Target volume per atom for Zn3CdSeS3 (Cm): a search over biaxial strain in the (001) plane

Here the biaxial strain in the (001) plane is varied until the calculated volume per atom of Zn3CdSeS3 (Cm) lies within 0.03 Å³ of 22.23 Å³. All runs use Stillinger-Weber in LAMMPS 22 Jul 2025. The available settings are -0.8, 0, +0.8 and +1.6 %, and runs at any other setting are not possible.

A first calculation at 0 % yields 21.83 Å³. The latest result is too low. The next setting is taken from the side indicated by the fact that stretching a crystal usually gives it more volume, so the search proceeds to +0.8 %, where the value is 22.03 Å³. Drawing a straight line through the two most recent results puts the target near +1.60 %, so the next run uses the closest available setting, +1.6 %, and obtains 22.22 Å³. Since the result falls inside the tolerance, the search is complete after three runs.